### Finding the biaxial strain in the (001) plane that gives Ni3Te2 (P2_1/m) a chosen mean nearest-neighbour distance

Which biaxial strain in the (001) plane gives Ni3Te2 (P2_1/m) a mean nearest-neighbour distance of 2.5196 Å, within 0.0004 Å? This is found by calculation, with PET-MAD-S 1.6 in UPET 0.3.1. No setting other than -0.5, 0, +0.5 and +1 % can be run.

At −0.5 %, the first calculation gives 2.5081 Å. The value so far is too low. Since stretching a crystal usually moves its atoms apart, the next setting is 0 %, on the side this points to. It gives 2.5146 Å.

On a linear estimate the target lies at about +0.38 %. The nearest setting that can be used is +0.5 %. It gives 2.5193 Å. The result is within the tolerance. The search is complete after three runs.